The task is to find which of 13 crystals of space group R-3m has a band gap of 6.9 eV, within 0.2 eV. The band gap is calculated for one candidate at a time, with HSE06 in VASP 6.6.1. The structures used here come from an earlier relaxation with PBEsol.

Known values of the mean atomic mass for the candidates are these.

| candidate | mean atomic mass (u) |
|---|---|
| NaAlO2 | 20.5 |
| BaPbBr6 | 103.0 |
| BaPbCl6 | 69.7 |
| NaRhO2 | 39.5 |
| Ba2PBr | 96.4 |
| MnO | 35.5 |
| Sc2AlInN4 | 36.0 |
| SrCa2P2O8 | 27.5 |
| SiGe5N8 | 35.9 |
| Pb5Se2S3 | 129.0 |
| BaPbF6 | 57.3 |
| B6As | 20.0 |
| MgS2 | 29.5 |

Earlier results cover crystals of space group R-3m. In them, a smaller band gap usually accompanies a higher mean atomic mass. That trend guides which candidate comes next.

1. The search starts with BaPbF6. The result is 5.0 eV.
2. That is too low. The next candidate has a lower mean atomic mass. It is MgS2, with a mean atomic mass of 29.5 u. It gives 2.1 eV.
3. The value for MgS2 lies further off than before. Other things besides the mean atomic mass matter. The search proceeds. Since the value falls short of the target, I took NaAlO2, whose mean atomic mass is lower at 20.5 u. The result was 6.8 eV.

This is the crystal sought. The search is complete.